Adjusting the pressure to reach a set volume per atom in WMo2O9 (P-3m1)

To establish the pressure that gives WMo2O9 (P-3m1) a volume per atom of 13.574 Å³ (tolerance 0.020 Å³), a series of PET-OMat-S calculations was performed with UPET 0.3.1. Runs are available at 0, 2.5, 5 and 7.5 GPa and at no other settings.

The first run was performed at 0 GPa and gave 14.040 Å³. The current result was too high, and given that pressure lowers the volume per atom, the appropriate next setting was 5 GPa. This run returned 13.713 Å³.

The last two results, joined by a straight line, point to about 7.1 GPa. A calculation at the nearest available setting, 7.5 GPa, gave 13.566 Å³. The result is within the tolerance, and no further runs were needed. In total the search took three runs.